The question addressed here was at which pressure the lattice parameter c of TiNiSi4 (Amm2) would equal 11.9051 Å to within 0.0200 Å. It was answered with MACE-MPA-0 calculations in MACE 0.3.16. The grid of settings comprised 0, 2, 4 and 8 GPa only.

The first run, at 2 GPa, gave 12.1396 Å. The result was too high. It is known that pressure usually shortens the lattice parameters. The search therefore moved to 8 GPa, and this run gave 11.8998 Å. With this result inside the tolerance, the search ended. An interpolation of the results indicated that exactly 11.9051 Å would be obtained at roughly 7.87 GPa.